The target is a mean nearest-neighbour distance of 2.4403 Å for PdPt3Si4 (Pm), with a tolerance of 0.0007 Å. The setting varied is biaxial strain in the (100) plane, and each point is calculated with SevenNet-l3i5 in SevenNet. Only 0, +1.2, +2.4 and +3.6 % can be used as settings for the runs.

Starting from +3.6 % gives 2.4358 Å. At the end of the range, the first run fell short of the target. That leaves the settings on one side only. With +1.2 %, the result is 2.4457 Å. The last two runs, joined by a straight line, point to about +2.5 %. At +2.4 %, the nearest setting available, the result is 2.4399 Å. This is within the tolerance, so the search ends after three runs.